Progress on finding the strain along [0001] under uniaxial stress that gives HfN (NiAs type) the wanted density

Our aim was to locate the strain along [0001] under uniaxial stress at which HfN (NiAs type) has a density of 13.898 g/cm³, allowing a deviation of 0.010 g/cm³, and we did this through a series of r2SCAN calculations in the unnamed code. The set of settings we were able to run comprises -2.25, -1.5, -0.75 and 0 % and nothing else.

The search opened with a run at 0 %, which gave 13.763 g/cm³. Since stretching a crystal usually lowers its density, and the value found so far was too low, the search shifted to -0.75 %, where the result was 13.830 g/cm³.

The last two runs, joined by a straight line, point to about -1.51 %. At -1.5 %, the nearest setting we could use, the calculation gave 13.900 g/cm³. This lies within the tolerance, so the search ended here after three runs.

The table below lists all runs described so far, in the order in which they were made.

| strain (%) | density (g/cm³) |
|---|---|
| 0 | 13.763 |
| -0.75 | 13.830 |
| -1.5 | 13.900 |